**Which of the crystals that contain tantalum meets a target mean nearest-neighbour distance?**

This study searches 12 crystals that contain tantalum for a mean nearest-neighbour distance of 1.7658 Å within 0.0100 Å. Each candidate is evaluated in turn with r2SCAN as implemented in VASP 6.6.1.

For each candidate, the mean atomic mass is available in advance and is shown below.

\begin{tabular}{lrr}
\hline
candidate & structure & mean atomic mass (u) \\
\hline
Ba2TiTaO6 & P4/mmm & 59.9 \\
SrTaO3 & cubic perovskite & 63.3 \\
Ta2S5 & Pbam & 74.6 \\
TaVO5 & Pnma & 44.6 \\
TaNb4CrN6 & P3m1 & 57.4 \\
TiTaNbN3 & C2/c & 60.6 \\
LaTaO4 & Cmmm & 64.0 \\
Ta2Nb3C2N3 & Amm2 & 70.7 \\
TiTa2VC4 & P4/mmm & 63.6 \\
TaRu2 & P6\_422 & 127.7 \\
Ta3NbC2 & P3m1 & 110.0 \\
TiTaCN & R3m & 63.7 \\
\hline
\end{tabular}

For crystals that contain tantalum, earlier data suggest that the mean nearest-neighbour distance is mostly larger where the mean atomic mass is higher, which is used to direct the search.

The first candidate, Ta3NbC2, gives a mean nearest-neighbour distance of 2.1919 Å. Since the result lies above the target, the next candidate should have a lower mean atomic mass. The choice is Ba2TiTaO6 (59.9 u), giving 2.1731 Å. The result is above the target, so TaVO5, with a lower mean atomic mass of 44.6 u, is calculated next and gives 1.7621 Å. This crystal thus satisfies the target, and the search ends after three runs in total.